To locate the biaxial strain in the (0001) plane giving a volume per atom of 22.4 Å³ (within 0.1 Å³) for SnS2 (CdI2 type), a series of r2SCAN+D3(BJ) calculations was run in GPAW. The grid of settings comprised -1.5, -1, -0.5 and 0 % only.

At 0 %, the initial calculation yielded 22.9 Å³.

Because stretching a crystal usually gives it more volume, and the result up to that point was too high, -0.5 % was chosen next. It gave 22.7 Å³.

The last step had moved in the right direction but not far enough, so the next run was made further on, at -1 %. It gave 22.6 Å³.

The target had not yet been reached, although the last step went the right way, so the next run was made at -1.5 %, with the result 22.4 Å³.

The result met the target of 22.4 Å³ within the tolerance, so no further runs were made.